Here the target is a formation energy of -0.460 eV/atom for Pd3PtSi4 (Cmc2_1), within 0.005 eV/atom, and the quantity we vary is the share of Si replaced by Ge. Calculations are done with r2SCAN in VASP 6.6.1. Keep in mind that calculations are available only at 0, 25, 50, 87.5 and 100 %, so the answer has to be one of these settings.

We start at 50 % and obtain -0.499 eV/atom. This is too low, and one run does not tell us which way to go. A second run at 87.5 % gives -0.463 eV/atom. That is within the tolerance, which ends the search after two runs.